The task is to find, among 9 crystals of three elements, a crystal whose mean nearest-neighbour distance is 2.4838 Å, with a tolerance of 0.0100 Å. Each candidate is calculated in turn using PBE+D3(BJ) in the unnamed code. The table below gives the mean atomic mass of each candidate, which is known in advance.

| candidate | structure | mean atomic mass (u) |
|---|---|---|
| VWS4 | P-3m1 | 60.50 |
| Ti3Se4S2 | P-3m1 | 58.18 |
| InAuCl4 | R-3m | 75.60 |
| NbW3Se8 | P-6m2 | 106.35 |
| NbWS4 | P-3m1 | 67.50 |
| TaWS4 | P-3m1 | 82.17 |
| Y2SeS2 | P-3m1 | 64.18 |
| LiInI4 | R-3m | 104.89 |
| TiCl2F2 | Cmmm | 31.35 |

The choice is guided by earlier results for crystals of three elements, in which those with a higher mean atomic mass mostly have a larger mean nearest-neighbour distance as well.

1. We start with LiInI4. Its mean nearest-neighbour distance is 2.9776 Å.
2. As the result lies above the target, the next choice is Ti3Se4S2, with a lower mean atomic mass of 58.18 u. It gives 2.4799 Å.

This is the crystal that was sought, so the search stops after two runs.